Question for this entry: which of the 11 crystals that contain aluminium reaches a volume per atom of 22.704 Å³ (within 0.500 Å³)? Each candidate gets its own PBEsol+D3(BJ) calculation in GPAW 26.7.0. The mean atomic mass is already known for every candidate and is listed below.

```json
[
  {"candidate": "Al2S3 (R3)", "mean atomic mass (u)": 30.0},
  {"candidate": "AlBP2 (R3m)", "mean atomic mass (u)": 24.9},
  {"candidate": "Al4TeSe2S (P3m1)", "mean atomic mass (u)": 53.2},
  {"candidate": "Al2GaP3 (I-4m2)", "mean atomic mass (u)": 36.1},
  {"candidate": "CsKNaAlH6 (F-43m)", "mean atomic mass (u)": 22.8},
  {"candidate": "AlInSbP (Pmm2)", "mean atomic mass (u)": 73.6},
  {"candidate": "LiAlC (half-Heusler)", "mean atomic mass (u)": 15.3},
  {"candidate": "Al2GaAsP2 (P3m1)", "mean atomic mass (u)": 43.4},
  {"candidate": "AlInCu2O4 (P2/m)", "mean atomic mass (u)": 41.6},
  {"candidate": "Al4SbAs2P (Pmm2)", "mean atomic mass (u)": 51.3},
  {"candidate": "GaAlAs2 (P-4m2)", "mean atomic mass (u)": 61.6}
]
```

Among crystals that contain aluminium, a higher mean atomic mass has mostly gone with a larger volume per atom in earlier results, so I let that guide the choice.

The first candidate is Al4TeSe2S, and its volume per atom comes out as 23.993 Å³.

The result is above the target, so I picked Al4SbAs2P, with a lower mean atomic mass of 51.3 u. Result: 23.054 Å³.

Close enough to 22.704 Å³. This is the one.